Among 12 crystals that contain boron, the aim is to find one whose formation energy equals −1.3182 eV/atom to within 0.0600 eV/atom. Candidates are calculated one after another with rev-vdW-DF2 in CP2K.

Earlier calculations provide the volume per atom for all candidates. These values are collected below.

```
candidate  structure  volume per atom (Å³)
InBN2            R3m                10.788
AlBTeC          P3m1                15.509
B2Te5           I4/m                27.040
LiBS2          I-42d                14.684
TiTaVB3         Imm2                11.084
B2AsN           Pmm2                13.674
BAs         P6_3/mmc                18.484
AlBN2          P-6m2                12.422
HgSnB2C       Pmn2_1                16.163
ScB2          P6/mmm                 9.936
Al3BN4         P-43m                 9.347
B2AsN          P-6m2                13.392
```

Within crystals that contain boron, earlier results link a larger volume per atom to a higher formation energy in most cases. The candidates are chosen accordingly.

First, InBN2 is calculated, giving a formation energy of 0.0508 eV/atom.

Because the result is too high, Al3BN4 is calculated next. Its volume per atom of 9.347 Å³ is smaller, and it yields −1.3407 eV/atom.

The crystal therefore meets the requirement, and no further candidate is examined.